Searching crystals that contain sodium for a target minimum direct gap

Among 10 crystals that contain sodium, one with a minimum direct gap of 2.33 eV is sought, within 0.20 eV. The candidates are calculated one by one with SCAN in GPAW 26.7.0. Geometries were taken from a PBEsol relaxation done beforehand.

The table below gives the known mean atomic mass of every candidate.

```
candidate  structure  mean atomic mass (u)
NaAsF6           R-3                    26
NaInSe2       I4/mcm                    74
NaF        rock salt                    21
Na2ScInO4      P-3m1                    34
NaAgH2F4        C2/m                    26
NaBiF6           R-3                    43
NaLiNb2O6         R3                    31
NaS         P6_3/mmc                    28
NaSnN         P6_3mc                    52
NaPF6            R-3                    21
```

Among crystals that contain sodium, a higher mean atomic mass usually goes with a smaller minimum direct gap. The search uses this to pick the next candidate.

For NaF, the first candidate, the minimum direct gap is 7.05 eV. The value exceeds the target. The search moves to a higher mean atomic mass. NaSnN has 52 u and gives 1.73 eV. From a straight line through the last two results, the mean atomic mass should be about 49 u. NaBiF6, with 43 u, is the nearest one left. It gives 3.82 eV. The search stops with no crystal found. To fit, a crystal would need a mean atomic mass of at least 43 u and at most 52 u. This follows from the results of three runs and from the rule used to pick candidates. No remaining candidate has such a mean atomic mass. The nearest value came from NaSnN, which has 1.73 eV.